Finding the biaxial strain in the (0001) plane at which TiAsCl (P3m1) reaches a chosen minimum direct gap

For TiAsCl (P3m1), the question is what biaxial strain in the (0001) plane gives a minimum direct gap of 0.847 eV, within 0.005 eV. Runs at different settings were calculated in Elk with LDA. Before these calculations, the crystal structures were relaxed with PBE+D3(BJ), which is another method. It should be kept in mind that runs are possible only at -1, -0.5, 0, +0.5 and +1 %.

The first run, at -0.5 %, gives 0.749 eV.
This is too low, and one run alone does not show which way to go, so a second run is made at -1 %. It gives 0.685 eV.
A straight line through the last two runs reaches the target at about +0.27 %. The nearest setting available is +0.5 %, which gives 0.845 eV.
With this value inside the tolerance, the search is finished.